Tuning the electron affinity of NaLi2H3 (P-3m1) by thickness of a film with (10-10) faces

At what thickness of a film with (10-10) faces does NaLi2H3 (P-3m1) have an electron affinity of 1.23 eV, within 0.01 eV? HSE06@PBE runs in GPAW 26.7.0 are used to find out. Before these calculations, all structures had been relaxed with PBEsol. Runs are possible only at 5.3, 7.9, 10.5 and 13.1 Å.

The first run, at 13.1 Å, gives 1.04 eV. Already at an end of the range, the first run gave a value that is too low. That leaves settings on one side only. Next is 7.9 Å, which gives 1.23 eV. This lies within the tolerance. Done in two runs.